Calculations with HSE06@PBE in GPAW search 8 single layers for an ionisation energy of 6.926 eV, within 0.100 eV, one candidate at a time. The structures we use had previously been relaxed with a different method, r2SCAN. Previous calculations fix the band gap of every candidate. The table below gathers these results.

| candidate | band gap (eV) |
|---|---|
| Sb2Te3 | 1.083 |
| Pb8SeS7 | 2.212 |
| Zn3SiPb2Cl18 | 2.764 |
| Zr4SeS7 | 2.055 |
| InF | 2.444 |
| Cd3SiPb2Cl18 | 2.706 |
| Hg3SiPb2Cl18 | 2.511 |
| Hf2SeS3 | 1.855 |

For single layers, earlier results link a larger band gap to a higher ionisation energy in most cases, and the search relies on this link. A calculation for Sb2Te3, the first candidate, yields 5.053 eV. Since the value is too low, the search moves to Hf2SeS3, whose band gap is larger at 1.855 eV. Its result is 6.557 eV. From the last two results, a linear estimate places the target at a band gap of about 2.044 eV. We choose Zr4SeS7, whose band gap of 2.055 eV is nearest, and obtain 6.857 eV. This crystal is the one the search looks for, so the search ends.